Which shear strain between [1-100] and [0001] gives Al5InN6 (P-3m1) a mean nearest-neighbour distance of 2.0314 Å? We accept results within 0.0010 Å. The calculations use ABINIT with LDA. We can only run the calculation at 0, +1.8, +3.6 and +5.4 %. No other settings are available.

At 0 %, the first run gives 2.0394 Å. The first setting lies at the end of the range. Its value is too high. So the search continues on the one side that is left, with +1.8 %. This gives 2.0316 Å. That is within the tolerance, so the search stops here.